The task is to find, among 12 crystals of three elements, a crystal whose mean nearest-neighbour distance is 2.9577 Å within 0.0500 Å. Each candidate is computed in turn with r2SCAN in VASP. For every candidate, the mean atomic mass is known in advance:

| candidate | mean atomic mass (u) |
|---|---|
| Cd5SeS4 (Imm2) | 76.93 |
| KNO3 (R3m) | 20.22 |
| ScGa3O6 (R3) | 35.01 |
| NbV2B6 (R-3m) | 28.85 |
| Zr5Hf2N7 (C2/m) | 65.08 |
| ZrNiSi2 (Pmn2_1) | 51.52 |
| WMoO5 (Amm2) | 51.40 |
| CaSnSe2 (P4/mmm) | 79.18 |
| Ge8Se5S3 (C2/m) | 67.00 |
| CaMoN2 (P6_3/mmc) | 41.01 |
| Mg6AgSb (Amm2) | 46.93 |
| VPO4 (Cmcm) | 24.32 |

Earlier results for crystals of three elements show that those with a higher mean atomic mass mostly have a larger mean nearest-neighbour distance. This guides the choice of the next candidate.

For Zr5Hf2N7, the first candidate, the result is 2.2566 Å. As the value falls short of the target, the next candidate should have a higher mean atomic mass. This is CaSnSe2, at 79.18 u, which gives 2.9921 Å. That result matches the target of 2.9577 Å, and the search stops after two runs.